# Share of Te replaced by Se required for a target band gap in Li2AlGaTe4 (Pc)

This section determines the share of Te replaced by Se for which Li2AlGaTe4 (Pc) has a band gap of 2.676 eV, with a tolerance of 0.030 eV. The calculations were done with VASP at the HSE06 level. The crystal structures had been relaxed with PBEsol before these calculations. Settings other than 0, 37.5, 50, 75 and 100 % cannot be run.

The search starts at 75 %, with a result of 3.143 eV. The value is too high, and the direction of change is not yet known, so a second run is made at 100 %, giving 3.449 eV. A straight line through the last two points meets the target at about 37 %, so the next run is at 37.5 %, the nearest available setting. It gives 2.739 eV. The result moved toward the target without reaching it, so the setting is taken further to 0 %, giving 2.592 eV. The target of 2.676 eV falls between the results for 0 % and 37.5 %, which are neighbouring settings, but neither result is within the tolerance. No available setting meets the target. The nearest result is 2.739 eV, from 37.5 %. A straight line between the two results gives 2.676 eV at about 21 %.